## Screening single layers by ionisation energy

Target: an ionisation energy of 5.365 eV, within 0.060 eV. Candidates: 11 single layers. Each is calculated in turn with rSCAN in GPAW 26.7.0. Structures had been relaxed with PBEsol before these calculations.

Below is the band gap for each candidate, as found in earlier calculations.

| candidate | band gap (eV) |
|---|---|
| In4BrCl3 | 2.775 |
| NiBr2 | 1.724 |
| Zr2SeS3 | 1.030 |
| CrGeTe3 | 0.518 |
| CrPS4 | 1.240 |
| MnCdBr2Cl2 | 2.829 |
| PbI2 | 2.886 |
| In2PBr | 0.366 |
| MnPS3 | 0.253 |
| MnCdCl4 | 2.981 |
| CdHgBr4 | 2.831 |

Among single layers, a larger band gap has mostly gone with a higher ionisation energy in earlier results. The choice follows this trend.

In2PBr comes first. Its ionisation energy is 5.744 eV.

Above the target. MnPS3 has a smaller band gap, 0.253 eV, and gives 5.353 eV.

This is the crystal that was looked for, so the search ends.